The aim was a density of 1.955 g/cm³ for NaCNO (R3m), within 0.005 g/cm³, by adjusting the biaxial strain in the (0001) plane. All runs were r2SCAN calculations in VASP 6.6.1. The set-up only allows runs at -1.2, 0, +1.2 and +2.4 %, so I can't check any intermediate values.

Starting at +2.4 %, I obtained 1.888 g/cm³. Because stretching a crystal usually lowers its density, a value that is too low tells you which side of the range to search. I therefore went to 0 % and got 1.957 g/cm³. That falls within the tolerance, so no further runs were needed. Exactly 1.955 g/cm³ would, by interpolation between the runs, correspond to about +0.07 %.